Finding a crystal with a given density of states near the Fermi level among crystals of space group Pm that contain selenium

Which of 9 crystals of space group Pm that contain selenium has a density of states near the Fermi level of 0.304 states/eV per atom, within 0.009 states/eV per atom? To answer this, the density of states near the Fermi level of one candidate after another is calculated with LDA in SIESTA 5.4.2. For each candidate, the volume per atom has been computed before. The following table lists these values.

```
candidate	volume per atom (Å³)
GaAgTeSe	21.990
HfPtTe2Se2	23.956
Cd2Sn2Se3S	23.388
ZrSnSe2S2	23.581
GaAgSeS	18.498
TiSnSe3S	22.311
CuGeSeS	18.380
TaPtSeS3	18.827
ZrHfTe2Se2	25.843
```

The search is guided by a trend seen in earlier results for crystals of space group Pm that contain selenium, where a larger volume per atom mostly comes with a lower density of states near the Fermi level. The search starts with ZrSnSe2S2. Its calculated density of states near the Fermi level is 0.221 states/eV per atom. The value is below the target. The next candidate therefore has a smaller volume per atom: GaAgTeSe, at 21.990 Å³, gives 0.392 states/eV per atom. A straight line through the last two results puts the target at a volume per atom of about 22.809 Å³. Of the candidates left, TiSnSe3S (22.311 Å³) comes nearest, and it gave 0.292 states/eV per atom. The closest that any computed crystal came was 0.292 states/eV per atom, for TiSnSe3S. The earlier results and the search rule suggest that a crystal meeting the target of 0.304 states/eV per atom would have a volume per atom between 21.990 Å³ and 22.311 Å³. As no untried candidate lies between these two values, the search ends at this point with no crystal found.